**Finding the biaxial strain in the (0001) plane that gives WN (P6_3/mmc) the volume per atom I want**

The aim is to locate the biaxial strain in the (0001) plane for which the volume per atom of WN (P6_3/mmc) comes to 9.656 Å³ within 0.030 Å³, using r2SCAN in the unnamed code. Runs are only possible at -4.5, -3, -1.5 and 0 %, so the answer has to come from one of those settings.

Starting at 0 %, the calculation yields 10.108 Å³.

The value so far is too high, and since stretching a crystal usually gives it more volume, the next setting to try is −1.5 %, which gives 9.886 Å³.

Drawing a straight line through the two most recent points puts the target near −3.1 %, so the next run is at −3 %, the closest setting available, and it yields 9.664 Å³.

The run at −3 % gives 9.664 Å³, which satisfies the target, and the search ends after three runs.